### Determination of the biaxial strain in the (11-20) plane that yields a target band gap in LiTaO3 (R3c)

The target is a band gap of 3.50 eV for LiTaO3 (R3c), within 0.01 eV. The corresponding biaxial strain in the (11-20) plane is located by a sequence of PBEsol calculations in VASP. Within the present scheme, calculations are possible exclusively at -2.4, -1.2, 0, +1.2 and +2.4 %.

At 0 %, the first calculation yields 3.70 eV. The first result lies above the target, but the direction in which to proceed cannot be inferred from one run. At -2.4 %, the value is 3.80 eV. The value moved away from the target. Reversing direction, the run at +2.4 % gives 3.50 eV. Since this is within the tolerance, the search terminates here, having required three runs.